Finding the share of Al replaced by In that gives AlCuO2 (R-3m) a chosen maximum zone-centre vibration frequency

The aim is to find the share of Al replaced by In at which the maximum zone-centre vibration frequency of AlCuO2 (R-3m) reaches 689.54 cm⁻¹, within 5.00 cm⁻¹. Calculations with PBEsol in VASP answer this. Each calculation must use one of the settings 0, 33.3, 66.7 and 100 %. Settings outside this list are not available.

At 100 %, the result is 655.77 cm⁻¹.

The first run was made at an extreme setting. Its result was too low. This left only the settings on one side as candidates. The next choice was 66.7 %, which gave 691.01 cm⁻¹.

With this result, the target of 689.54 cm⁻¹ is met within the tolerance. The search is complete.

Interpolation between the calculated points gives about 68.1 % for exactly 689.54 cm⁻¹.